# Which of the crystals that contain indium has the wanted estimated Vickers hardness

This search looks among 11 crystals that contain indium for one with an estimated Vickers hardness of 4.47 GPa, within 0.30 GPa. Candidates are calculated one by one with SevenNet-l3i5+D3(BJ) in SevenNet.

Earlier calculations report the bulk modulus for all candidates. The values are collected in the following table.

| candidate | structure | bulk modulus (GPa) |
|---|---|---|
| GaInN2 | P3m1 | 146.0 |
| GaIn5Sb6 | Cm | 39.8 |
| AlIn2N3 | P3m1 | 144.3 |
| Ga2InP3 | P6_3mc | 68.3 |
| Al2In3As3P2 | R3m | 63.3 |
| In4SbAs2P | Amm2 | 49.5 |
| Ga2InSb3 | P6_3mc | 38.0 |
| GaIn4Sb5 | I-4 | 41.9 |
| AlIn3Sb2P2 | R3m | 51.7 |
| InAs | zinc blende | 54.8 |
| Al3In2P5 | R3m | 70.7 |

Earlier results for crystals that contain indium show a trend. Those with a higher bulk modulus mostly have a higher estimated Vickers hardness. We use this to guide the choice.

In4SbAs2P is the first candidate. It gives 2.91 GPa. Too low. A crystal with a higher bulk modulus is next. Ga2InP3 has 68.3 GPa and gives 5.00 GPa. By a linear estimate, the target needs a bulk modulus of about 63.5 GPa. Among the remaining crystals, Al2In3As3P2 is closest at 63.3 GPa. Its result is 4.50 GPa. This is the crystal we were looking for. No more candidates are needed.